The question here is at which biaxial strain in the (010) plane the mean nearest-neighbour distance of AlGaInN3 (Cmc2_1) reaches 1.943 Å, to within 0.001 Å. We answer it with PBEsol calculations in VASP. Keep in mind that the search is limited to the settings 0, +0.5, +1 and +1.5 %, because runs can only be carried out at these.

Our first calculation is at +1.5 %. The result is 1.947 Å. The result so far is too high. Since stretching a crystal usually moves its atoms apart, the next setting should lie on the side that corrects this, so we ran +1 %, which gave 1.943 Å. This meets the target within the tolerance, and the search stops here. All together, two runs were made.